Target ionisation energy: a search among films that contain nitrogen

Target: an ionisation energy of 7.106 eV, within 0.070 eV, among 10 films that contain nitrogen. Candidates are calculated sequentially with HSE06@PBE in GPAW 26.7.0. All structures were first relaxed with PBEsol and then used unchanged in the calculations. Each candidate's band gap has already been calculated. The values are summarised in the table below.

| candidate | crystal structure | film | band gap (eV) |
|---|---|---|---|
| SrZnNF(100) | P4/nmm | 5.5 Å | 1.7 |
| AlGa2P2N(100) | Imm2 | 5.4 Å | 1.0 |
| AlBPN(11-20) | R3m | 9.5 Å | 1.9 |
| Ta3N5(001) | Cmcm | 15.4 Å | 2.4 |
| Al3InN4(010) | Cm | 4.8 Å | 2.3 |
| Si3N4(0001) | P6_3/m | 5.8 Å | 3.7 |
| Na2LiN3O6(010) | Imm2 | 15.4 Å | 4.1 |
| ZnSiN2(11-20) | R-3m | 8.5 Å | 2.6 |
| GaInN2(100) | Pmn2_1 | 6.7 Å | 1.9 |
| Si2CN4(100) | Aea2 | 5.5 Å | 5.0 |

Earlier results for films that contain nitrogen show that those with a larger band gap mostly have a higher ionisation energy, and this guides the choice of the next candidate. The search starts with Al3InN4(010). Its ionisation energy comes out at 6.100 eV. Since the value is too low, Si3N4(0001) is tried next because of its larger band gap of 3.7 eV. Its result is 7.075 eV. With this result inside the tolerance, the crystal sought has been found.